# Which pressure brings MgCoAu (Amm2) to the wanted lattice parameter b?

This report tracks a search: we vary the pressure for MgCoAu (Amm2) until its lattice parameter b reaches 8.4588 Å within 0.0100 Å, calculating with PBE in the unnamed code. At present the workflow accepts just the settings 0, 2.5, 5 and 10 GPa.

Our first run uses 0 GPa and returns 8.5956 Å. The result so far is too high. Since pressure usually shortens the lattice parameters, the search moves to 5 GPa, which gives 8.4604 Å. That meets the tolerance, and the search for 8.4588 Å ends here.